**The mean nearest-neighbour distance across crystals of three elements and the search for a target value**

Which of 10 crystals of three elements has a mean nearest-neighbour distance of 3.07 Å, within 0.03 Å? The mean nearest-neighbour distance is calculated for one candidate at a time with PBEsol in the unnamed plane-wave code. The table below lists the known mean atomic mass of every candidate.

| candidate | structure | mean atomic mass (u) |
|---|---|---|
| LaCuSi | P6_3/mmc | 77 |
| GePbC2 | P3m1 | 76 |
| PtSn3P2 | P1 | 102 |
| RbAuTe2 | P6_3/mmc | 134 |
| CaNi2Si2 | I4/mmm | 43 |
| Ti3Ru2W | P4/mmm | 88 |
| Nb4CoS8 | P6_3/mmc | 53 |
| Zr3TiRe8 | P3m1 | 151 |
| Pb2TeSe | P4/nmm | 155 |
| Na2IF | R-3m | 48 |

For crystals of three elements, earlier results indicate that the mean nearest-neighbour distance is mostly larger when the mean atomic mass is higher. The search makes use of this. The search begins with Zr3TiRe8. Its mean nearest-neighbour distance is 2.72 Å. With the result below the target, we continue with Pb2TeSe, whose mean atomic mass is higher at 155 u. It gives 3.06 Å. The search thus ends with this crystal, which meets the target within the tolerance.